## The biaxial strain in the (0001) plane required for a chosen mean nearest-neighbour distance in Si3N4 (P31c)

Our task is to locate the biaxial strain in the (0001) plane that brings the mean nearest-neighbour distance of Si3N4 (P31c) to 1.722 Å, within 0.001 Å, by means of PBE calculations in VASP 6.6.1. Runs may be carried out at -2.25, -1.5, -0.75 and 0 %, and at no other settings.

We begin at 0 %, which yields 1.739 Å. We know from physics that stretching a crystal usually moves its atoms apart. With the present value too high, the appropriate next setting is -1.5 %, and the calculation there gives 1.729 Å. Drawing a straight line through the two most recent points, we expect the target at roughly -2.55 %. The closest setting we can use is -2.25 %. It gives 1.722 Å. The result therefore meets the target within the tolerance. In total, three runs were needed.